Calculations with VASP 6.6.1 at the PBEsol level were used to find the biaxial strain in the (010) plane for which the maximum zone-centre phonon frequency without LO shift of TaAs2 (C2/m) lies within 2.0 cm⁻¹ of 261.2 cm⁻¹. I could run the calculations only at the following settings: -0.8, 0, +0.8 and +1.6 %.

A first run at 0 % resulted in 280.5 cm⁻¹. Too high a value and no indication of direction led to a second run, at +0.8 %, which yielded 270.9 cm⁻¹.

The last two runs, joined by a straight line, point to about +1.61 %. I therefore calculated at +1.6 % and obtained 260.8 cm⁻¹. With this value inside the tolerance, I ended the search, having made three runs.